Among 10 crystals that contain tin, which one reaches a band gap of 0.376 eV within 0.090 eV? The band gap is calculated for a single candidate at a time, using SCAN in VASP 6.6.1. The crystal structures had been relaxed with r2SCAN before these calculations.

Each candidate comes with a known mean atomic mass, as listed below.

\begin{tabular}{lrr}
\hline
candidate & structure & mean atomic mass (u) \\
\hline
HgSn5Se6 & C2/m & 105.7 \\
Si4GeSn & P3m1 & 50.6 \\
ZrSi2SnSO7 & Cm & 34.2 \\
SiSn & R-3m & 73.4 \\
HfSnSe4 & P4/mmm & 102.2 \\
Ag3Sn & Imm2 & 110.6 \\
Si18GeSn & Cm & 34.8 \\
CdSn2Pb2Te5 & P4mm & 140.2 \\
Si3Ge12Sn & Pm & 67.2 \\
Sr2TiSnO6 & P4/mmm & 43.8 \\
\hline
\end{tabular}

To choose the next candidate, we rely on a trend seen in earlier results for crystals that contain tin: a higher mean atomic mass mostly comes with a smaller band gap. Starting with CdSn2Pb2Te5, we get 0.000 eV. The result is below the target, so we pick a crystal with a lower mean atomic mass. Ag3Sn, at 110.6 u, gives 0.000 eV. The value is too low. HfSnSe4 has a lower mean atomic mass, namely 102.2 u, so it comes next, giving 0.000 eV. To bring the result up, we choose Si3Ge12Sn, whose mean atomic mass is lower at 67.2 u. The calculation gives 0.161 eV. Too low, so we move to a lower mean atomic mass and try Si4GeSn (50.6 u). Its result is 0.367 eV. With this result inside the tolerance, the search has found its crystal after five runs.